Screening crystals that contain palladium for a wanted maximum atomic spin moment

The aim is to find which of 10 crystals that contain palladium has a maximum atomic spin moment of 0.7 μB, within 0.1 μB. The maximum atomic spin moment is calculated for one candidate at a time with LDA in SIESTA. All structures used here had first been relaxed with PBEsol. Values of density of states near the Fermi level from earlier calculations are collected for all candidates in the following table.

```
candidate  structure  DOS within 0.2 eV of the Fermi level (states/eV per atom)
FeNiPd          Imm2                                                       0.74
Fe2CoPd         Cmcm                                                       0.74
CoPd            R-3m                                                       1.12
Co4PdPt3        Pmmm                                                       1.20
FePdB           Ima2                                                       0.70
Ni5Pd2          C2/m                                                       1.69
Mn3Ni2Pd        P2/m                                                       0.68
Fe3Pd           Cmmm                                                       1.07
Co3Pd           Imm2                                                       0.92
FeCo2Pd        P-6m2                                                       1.24
```

Earlier results for crystals that contain palladium show that those with a higher density of states near the Fermi level mostly have a smaller maximum atomic spin moment. This was used to guide the choice of the next candidate.

1. The first candidate is Fe3Pd, and its maximum atomic spin moment comes out as 2.7 μB.
2. The value lies above the target. The next candidate, Ni5Pd2, has a higher density of states near the Fermi level of 1.69 states/eV per atom and gives 0.7 μB.

The target is met by Ni5Pd2, with 0.7 μB. The search took two runs.